The aim was a mean nearest-neighbour distance of 2.6498 Å for AlSb (zinc blende), within 0.0003 Å, by adjusting the thickness of a film with (110) faces. All runs were SevenNet-l3i5+D3(BJ) calculations in SevenNet 0.13.0. The calculations can only be run at 4.4, 8.7, 13.1 and 17.4 Å.

The first run, at 17.4 Å, gave 2.6506 Å. The first run used a setting at one end of the range, and its result was too high. That leaves only the settings on one side, so I tried 13.1 Å next, which gave 2.6498 Å. That falls within the tolerance, so no further runs were needed.